The search covers 13 crystals of space group Immm, looking for one with a Debye temperature of 250.93 K, within 10.00 K. Each candidate is calculated separately with SevenNet-l3i5 in SevenNet. From earlier calculations, the volume per atom of each candidate is already known:

| candidate | volume per atom (Å³) |
|---|---|
| HfTiV2O8 | 10.98 |
| MoPb3O8 | 14.73 |
| Zr2VN3 | 11.23 |
| TaNbB4 | 9.32 |
| Al6NiRh2Ru3 | 13.34 |
| LaSc2S3 | 20.28 |
| Hf2SiSnO8 | 11.46 |
| Hf3TiO8 | 12.21 |
| Hf3Mo2N5 | 11.27 |
| AlMo3 | 15.61 |
| Zr2HfN3 | 12.05 |
| Na2CrO2 | 13.95 |
| Y3Sb2As | 28.33 |

Within crystals of space group Immm, earlier results link a larger volume per atom to a lower Debye temperature in most cases. That link steers the choice.

For Hf3Mo2N5, the first candidate, the result is 356.17 K. Since the result is too high, the search turns to AlMo3, whose volume per atom is larger at 15.61 Å³. Its result is 333.44 K. The value is above the target, so the next choice is LaSc2S3, with a larger volume per atom of 20.28 Å³, and it gives 345.01 K. The result for LaSc2S3 moved away from the target, against the rule of thumb, so volume per atom is not all that counts. The search continues. Since the result is too high, the search turns to Y3Sb2As, whose volume per atom is larger at 28.33 Å³. Its result is 253.30 K. That is close enough to the target to end the search, after four runs, with this crystal.